Share of Mg replaced by Sc as a control on the volume per atom of MgB2 (P6/mmm)

We sought the share of Mg replaced by Sc at which the volume per atom of MgB2 (P6/mmm) reached 9.645 Å³ to within 0.020 Å³, using PET-OMAD-S calculations in UPET. Runs were possible only at 0, 25, 50, 75 and 100 %.

At 0 %, the first result was 9.479 Å³. With the first run at one end of the range and its value too low, the remaining settings all lay on one side. We ran 50 % next and obtained 9.632 Å³. That result lay close enough to the target of 9.645 Å³, so no further runs were made.